# Pressure as a handle on the density of SnO2 (rutile)

The goal is to find the pressure at which the density for SnO2 (rutile) comes to 7.399 g/cm³, within 0.020 g/cm³. I ran rigid-ion Morse calculations in LAMMPS 22 Jul 2025 at several settings. Only 0, 5, 10 and 15 GPa are available as settings for the runs, so intermediate values can't be checked directly.

The first setting tried is 10 GPa, which gives 7.273 g/cm³. The value so far is too low. Since pressure raises the density, the next setting to try is 15 GPa, which gave 7.408 g/cm³.

That sits within the tolerance of the target, so no further runs are needed. Total: two runs. For exactly 7.399 g/cm³, interpolation between runs gives a setting of about 14.67 GPa.